Which biaxial strain in the (100) plane gives PtSnS4 (C2/m) an in-plane stress of -3.56 GPa? The tolerance is 0.30 GPa. Runs with MACE-MPA-0+D3(BJ) in MACE settle this. Runs are available only at the following settings: -2, -1, +1 and +2 %.

Run one is at +2 %. It gives 3.35 GPa. The value so far is too high. It is known that more stretching needs more tensile stress. The next setting is chosen on the side this points to. That setting is -1 %. It gives -1.71 GPa. By a linear estimate, the target lies near -2.1 %. The next run uses -2 %, which is nearest. It gives -3.51 GPa. This lies within the tolerance, and the search ends.